Which of 10 crystals of three elements has a band gap of 0.7 eV, within 0.1 eV? The band gap is calculated for one candidate at a time with rev-vdW-DF2 in VASP 6.6.1. The table below lists the formation energy of every candidate, taken from earlier calculations.

\begin{tabular}{lrr}
\hline
candidate & structure & formation energy (eV/atom) \\
\hline
GeSnO2 & Pmc2\_1 & -1.33 \\
Ca3SnI8 & P3m1 & -1.68 \\
TaNbS4 & P-6m2 & -1.20 \\
SbSI & Pnma & -0.55 \\
AlBSb2 & Pmma & 0.71 \\
GaInTe2 & Cm & -0.25 \\
MgGeO3 & Pnma & -2.26 \\
PtMoTe4 & P2/m & -0.12 \\
NaBS2 & Pmc2\_1 & -0.71 \\
Ge2Bi2Te5 & R3m & -0.15 \\
\hline
\end{tabular}

Among crystals of three elements, a higher formation energy has mostly gone with a smaller band gap in earlier results, and the search uses this as a guide.

The calculation for NaBS2, the first candidate, gives 0.4 eV. The result is below the target. The next candidate, TaNbS4, has a lower formation energy of −1.20 eV/atom and gives 0.0 eV. This step, to TaNbS4, went against the rule of thumb and away from the target. The formation energy is therefore not everything, and the search continues. Since the value is too low, the search turns to a lower formation energy, choosing Ca3SnI8 (−1.68 eV/atom). It gives 2.1 eV. A linear estimate places the target at a formation energy of about −1.36 eV/atom. The nearest candidate still available is GeSnO2, with −1.33 eV/atom, and its result is 0.7 eV. With this result the target is met, and the search among the crystals is complete.